Below, the biaxial strain in the (0001) plane is varied for BN (P-6m2) until its volume per atom lies within 0.020 Å³ of 9.121 Å³. The calculations were done in tblite with GFN1-xTB. Keep in mind that runs exist for -2.4, -1.6, -0.8 and 0 % only.

The search begins with a run at 0 %. The result is 9.259 Å³. At this point the result is too high. It is known that stretching a crystal usually gives it more volume. The search therefore continues with -0.8 %, and the value becomes 9.123 Å³. That is close enough to the target of 9.121 Å³, and the search ends after two runs.